A chosen density for SiGeO4 (C2), reached by varying the biaxial strain in the (010) plane

The target for SiGeO4 (C2) is a density of 2.78 g/cm³, within 0.01 g/cm³. The setting to find is the biaxial strain in the (010) plane, and PBE calculations in CP2K 2026.2 are used for it. Keep in mind that runs are restricted to 0, +1, +2 and +3 %.

The search begins at 0 %, with a result of 2.83 g/cm³.

So far the result is too high. We know that stretching a crystal usually lowers its density. That points to +2 %, which gives 2.72 g/cm³.

The linear estimate from the last two runs is about +0.9 %. The closest available setting is +1 %, and it gives 2.78 g/cm³.

This meets the target, and we stop.

Here are the runs from this text, listed in order.

| strain (%) | density (g/cm³) |
|---|---|
| 0 | 2.83 |
| 2 | 2.72 |
| 1 | 2.78 |